Which of 12 films with (001) faces that contain chlorine has an ionisation energy of 6.00 eV, within 0.08 eV? The ionisation energy is calculated with r2SCAN in VASP, one candidate at a time. The crystal structures had been relaxed with PBEsol before these calculations. From earlier calculations, the candidates have the following band gaps:

| candidate | crystal structure | film | band gap (eV) |
|---|---|---|---|
| Na3Ag2Cl5(001) | – | 14 Å, Ag at the surface | 2.27 |
| KCl(001) | rock salt | 18.7 Å | 5.84 |
| NaCl(001) | – | 14 Å, Na at the surface | 5.94 |
| SiGe2Cl(001) | – | 10 Å, H-capped, Cl at the surface | 1.04 |
| K2Na3Cl5(001) | – | 14 Å, K at the surface | 5.48 |
| Ba2Ca3Cl10(001) | – | 10 Å, Ba at the surface | 4.92 |
| AgCl(001) | rock salt | 10.9 Å | 1.60 |
| BaCl2(001) | Pnma | 4.7 Å | 6.37 |
| CsAgCl2(001) | – | 11 Å, Ag at the surface | 3.34 |
| CaCl2(001) | – | 10 Å, Ca at the surface | 5.76 |
| Cs2AgAuCl4(001) | – | 11 Å, Au at the surface | 1.98 |
| Na3Li2Cl5(001) | – | 14 Å, Li at the surface | 5.81 |

For films with (001) faces that contain chlorine, earlier results link band gap and ionisation energy: where the band gap is larger, the ionisation energy is mostly higher. This trend guides the choice.

First comes AgCl(001), whose ionisation energy is 5.60 eV. The result is too low. With a larger band gap of 2.27 eV, Na3Ag2Cl5(001) is next and gives 5.97 eV. After two runs, Na3Ag2Cl5(001) gives 5.97 eV and meets the target.